The aim is the share of Ga replaced by Al that brings the density of states near the Fermi level of MgMn6Ga3As3 (P-6m2) to 0.659 states/eV per atom, within 0.005 states/eV per atom. Calculations with PBE in GPAW 26.7.0 answer this. Calculations are available only at 0, 33.3, 66.7 and 100 %.

We start at 0 %, which gives 0.589 states/eV per atom. The first run, at the limit of the available settings, gave too low a value. Only the settings on one side are left, and 33.3 % is tried next: 0.622 states/eV per atom. A linear estimate from the last two runs puts the target at about 71 %. The nearest setting available is 66.7 %, which gives 0.648 states/eV per atom. Since the last step fell short, the run at 100 %, further in the same direction, follows and gives 0.672 states/eV per atom. Neither 66.7 % nor 100 %, which are neighbours among the available settings, gives a result within tolerance, although the target 0.659 states/eV per atom lies between their results. Of the two, 66.7 % is closer, with 0.648 states/eV per atom. A linear estimate places the target at about 82 %.